The aim is to establish, by MS-B86bl calculations in VASP, the biaxial strain in the (001) plane at which the mean nearest-neighbour distance of ZrTaCo4Si4 (Cmmm) equals 2.324 Å to within 0.002 Å. The settings that can be calculated are -1.6, -0.8, 0, +0.8 and +1.6 %. Values in between cannot be run.

A first calculation at 0 % yields 2.335 Å.

It is known that stretching a crystal usually moves its atoms apart. As the present value is too high, the next run uses −1.6 %, which returns 2.313 Å.

A straight line through the last two runs reaches the target at about −0.80 %. The nearest available setting is −0.8 %, which gives 2.324 Å.

This is within tolerance of the target, so the search ends after three runs.

All calculations referred to above are set out below in the order performed.

| strain (%) | mean nearest-neighbour distance (Å) |
|---|---|
| 0 | 2.335 |
| −1.6 | 2.313 |
| −0.8 | 2.324 |